I want to know at what pressure the lattice parameter a of YZn (CsCl type) comes to 3.442 Å, within 0.002 Å, and I determine this from LDA calculations run in CP2K. The settings open to me are 0, 0.5, 1 and 2 GPa. Nothing in between can be run.

The first run, at 0 GPa, gives 3.474 Å.

Status: the value is too high. From physics, pressure usually shortens the lattice parameters. I therefore ran 0.5 GPa next, which returned 3.465 Å.

A straight line through the last two runs reaches the target at about 1.78 GPa. The nearest available setting is 2 GPa, which gives 3.443 Å.

That is within tolerance, so I stopped there.